Searching crystals that contain molybdenum for a chosen density of states near the Fermi level

Here we look for a crystal with a density of states near the Fermi level of 1.21 states/eV per atom, within 0.02 states/eV per atom, among 10 crystals that contain molybdenum. One candidate at a time is calculated with SCAN using VASP 6.6.1. Before these calculations, the crystal structures had been relaxed with PBEsol. We already know the mean atomic mass of all candidates. It is listed below.

| candidate | structure | mean atomic mass (u) |
|---|---|---|
| MoAs | I4_1md | 85.44 |
| HfMo4CN4 | Imm2 | 63.03 |
| ZrMoN2 | R-3m | 53.80 |
| HfTiMoN3 | P3m1 | 60.72 |
| AlNiRuMo | P4mm | 70.67 |
| NiMo | P4/mmm | 77.32 |
| TiCo2Mo | Cmmm | 65.42 |
| WMoO5 | I4mm | 51.40 |
| TiRu6Mo | P-6m2 | 93.78 |
| TiMoSi4 | Amm2 | 42.69 |

Since earlier results for crystals that contain molybdenum show that a higher mean atomic mass mostly comes with a higher density of states near the Fermi level, the mean atomic mass gives us a hint about where to look.

The first candidate is TiMoSi4, and its density of states near the Fermi level comes out as 0.54 states/eV per atom. This is too low, so a crystal with a higher mean atomic mass is taken next: MoAs, with 85.44 u. It gives 0.63 states/eV per atom. That falls short, so the next candidate is TiRu6Mo, with a higher mean atomic mass of 93.78 u. Its result is 1.21 states/eV per atom. This is the crystal we were looking for, so the search is finished.